Among 11 crystals that contain gold, a crystal with a volume per atom within 0.60 Å³ of 23.39 Å³ is sought. Each candidate is calculated in turn with PBE+D3(BJ), using the unnamed plane-wave code. Each candidate's mean atomic mass is known beforehand and is given here.

| candidate | structure | mean atomic mass (u) |
|---|---|---|
| InAuS2 | P3m1 | 94.0 |
| TlAuS2 | P3m1 | 116.4 |
| Li3AgAuH5 | Imm2 | 33.1 |
| VAuO2 | R-3m | 70.0 |
| AuBr | I4_1/amd | 138.4 |
| Au2BrCl | I4_1md | 127.3 |
| GaAuS2 | P3m1 | 82.7 |
| YAuS2 | P3m1 | 87.5 |
| InAuBr4 | R-3m | 105.2 |
| InAuF4 | Cmmm | 64.6 |
| Li2AuF5 | Cmcm | 38.2 |

The choice is guided by earlier results for crystals that contain gold, in which a higher mean atomic mass mostly coincides with a larger volume per atom. A first calculation for InAuBr4 gives 27.87 Å³. The result exceeds the target. The next candidate therefore has a lower mean atomic mass: GaAuS2 (82.7 u), which gives 21.31 Å³. A straight line through the last two results puts the target at a mean atomic mass of about 89.8 u. Of the remaining candidates, YAuS2 comes nearest (87.5 u) and gives 23.59 Å³. With a result inside the tolerance, this is the crystal sought, found after three runs.